Crystals of space group I4_1/a screened by minimum direct gap

Task: among 12 crystals of space group I4_1/a, find one with a minimum direct gap of 4.5 eV, within 0.2 eV. The minimum direct gap is calculated one candidate at a time with r2SCAN in VASP. Below, the mean nearest-neighbour distance of each candidate, taken from earlier calculations.

| candidate | mean nearest-neighbour distance (Å) |
|---|---|
| CaSO4 | 1.6417 |
| SrMoO4 | 1.9120 |
| ZnAu2O4 | 2.0215 |
| CaSeO4 | 1.7879 |
| CaCu2O4 | 1.9186 |
| MoPbO4 | 1.9184 |
| HfGeO4 | 1.8325 |
| CaMoO4 | 1.8912 |
| BaMoO4 | 1.9373 |
| NbO2 | 1.9518 |
| KTcS4 | 2.3223 |
| KTcO4 | 1.8889 |

Earlier results for crystals of space group I4_1/a show that a larger mean nearest-neighbour distance mostly goes with a smaller minimum direct gap. This guides the choice.

A first run on MoPbO4 returns a minimum direct gap of 3.1 eV. To bring the value up, the next candidate has a smaller mean nearest-neighbour distance: CaSeO4 (1.7879 Å). It returns 4.4 eV. That matches 4.5 eV within the tolerance, so this is the crystal.